For BaPtSb (P-6m2), the share of Ba replaced by Sr is sought that gives a mean nearest-neighbour distance of 2.893 Å to within 0.003 Å. Each setting is evaluated with PBEsol in VASP. Runs can be carried out at 0, 33.3, 66.7 and 100 %, and at no other settings.

At 0 %, the initial calculation yields 2.934 Å. Because the opening run at the extreme end of the range already produced a value above the target, the search could move in one direction only. At 33.3 % the result was 2.906 Å. The direction of the last step was correct, but the target was not reached. Continuing to 66.7 % gives 2.892 Å. Since the target of 2.893 Å is met within the tolerance, the search stops here.